Adjusting thickness of a film with (11-20) faces to reach a chosen density of states near the Fermi level in TaNbN2 (P-6m2)

Goal for TaNbN2 (P-6m2): find the thickness of a film with (11-20) faces that gives a density of states near the Fermi level of 0.73 states/eV per atom, to within 0.02 states/eV per atom. Runs are done in CP2K at the PBE level. Geometries come from an earlier relaxation with PBEsol. Runs can be done only at 4.4, 5.9, 7.4 and 8.9 Å.

At 5.9 Å the result is 0.62 states/eV per atom. Too low so far, and one run does not show which way to go. A second run at 4.4 Å gives 0.72 states/eV per atom. Close enough to 0.73 states/eV per atom. Stopped after two runs.